At which biaxial strain in the (0001) plane does the band gap of AlGaO3 (R32) reach 4.51 eV, within 0.02 eV? Calculations with r2SCAN in GPAW 26.7.0 should answer this. Relaxation of the structures was done separately, with PBEsol. The available settings are 0, +0.5, +1 and +1.5 %, and no others.

A first run at 0 % comes out at 4.84 eV.

Too high on the first run, at the edge of the range. Only one direction is left to search. With +1 %, the result is 4.63 eV.

A straight line through the last two runs reaches the target at about +1.57 %. The nearest available setting is +1.5 %, which gives 4.51 eV.

This meets the target, and we stop.